At which biaxial strain in the (0001) plane does the volume per atom of Si5Ge3Sn3C5 (R3m) come to 17.00 Å³, within 0.06 Å³? The search answers this with PET-OMat-S calculations in UPET. Calculations are available only at 0, +1.5, +3 and +4.5 %.

A first calculation at 0 % yields 16.63 Å³. A result that is too low calls for a change of setting. The change is chosen because stretching a crystal usually gives it more volume. +1.5 % is taken next. It yields 17.01 Å³. This is within the tolerance. The search ends here. The runs interpolate to about +1.46 % for a value of exactly 17.00 Å³.